The formation energy of 11 crystals of space group P4/mmm is computed candidate by candidate at the PBEsol level in VASP until a value of -1.09 eV/atom within 0.10 eV/atom is obtained.

The table below lists the previously known mean atomic mass of each candidate.

```
candidate   mean atomic mass (u)
Co2Ni5Pt                      76
Zn3SnO4                       47
ZrSiO4                        31
BaSr2Pb3O9                    72
KCdI2Br                       97
YTiAl2O6                      29
HgGeTeS                      108
Co5NiCu2                      60
AgBiSe2                      119
SrZrAl2O6                     33
NbVMo2                        84
```

Among crystals of space group P4/mmm, a higher formation energy has mostly been found together with a higher mean atomic mass in earlier work. The selection is guided accordingly. For NbVMo2, chosen as the starting candidate, the formation energy is found to be -0.09 eV/atom. Since this result is too high, a crystal with a lower mean atomic mass is selected next: Co5NiCu2, with 60 u, which gives 0.10 eV/atom. Against the rule of thumb, Co5NiCu2 gives a value further from the target. The mean atomic mass is therefore not the only relevant factor, and further candidates are examined. As the result is too high, YTiAl2O6 is calculated next, its mean atomic mass of 29 u being lower. It yields -2.85 eV/atom. Linear estimation based on the last two results indicates a mean atomic mass of roughly 47 u. The candidate nearest to this, Zn3SnO4 at 47 u, results in -1.11 eV/atom. With this value, the target of -1.09 eV/atom is reached, and this crystal was taken as the answer after four runs.